At which shear strain between [001] and [110] does the minimum optical phonon frequency of Li2O (antifluorite) come to 426 cm⁻¹, within 1 cm⁻¹? This is answered with calculations in VASP, using PBE. Runs can be carried out at 0, +0.75, +1.5 and +2.25 % and at no other settings.

The first setting tried is +1.5 %. The calculation gives 419 cm⁻¹. The first value lies below the target. One run cannot tell which way to move. A second run at +2.25 % gives 413 cm⁻¹. A linear estimate from the last two runs puts the target near +0.62 %. The closest setting that can be used is +0.75 %. The run there gives 426 cm⁻¹. That meets the target of 426 cm⁻¹. No further runs are needed.

The table below lists all runs described above, in the order in which they were made.

```
strain (%)  min. optical phonon at Γ (cm⁻¹)
1.5                                     419
2.25                                    413
0.75                                    426
```